# Searching crystals of space group P2_1/m for a given band gap

To find a crystal with a band gap of 3.83 eV, within 0.09 eV, candidates from a set of 10 crystals of space group P2_1/m are calculated one by one. The calculations use LDA in GPAW 26.7.0. The calculations use structures that had first been relaxed with rev-vdW-DF2. For every candidate, the mean atomic mass is already known. It is given in the following table.

| candidate | mean atomic mass (u) |
|---|---|
| Sn2PbO3 | 82.1 |
| SrSnO2 | 59.6 |
| BaCSNCl | 46.2 |
| SnPbO2 | 89.5 |
| Ge4Sb3Br3 | 89.6 |
| GeBiSbTe4 | 130.5 |
| CdSnO2 | 65.8 |
| W2SeS3 | 90.5 |
| Mo2SeS3 | 61.2 |
| PbCSNCl | 60.1 |

Among crystals of space group P2_1/m, earlier results suggest that the band gap mostly falls as the mean atomic mass rises. The search uses this to choose the next candidate.

1. For the first candidate, Ge4Sb3Br3, the calculation gives 0.00 eV.
2. Too low, so the next choice is SrSnO2, whose mean atomic mass is lower (59.6 u). The result is 1.65 eV.
3. That is below the target. The next candidate therefore has a lower mean atomic mass: BaCSNCl, at 46.2 u, which gives 3.84 eV.

This crystal meets the target of 3.83 eV, which ends the search.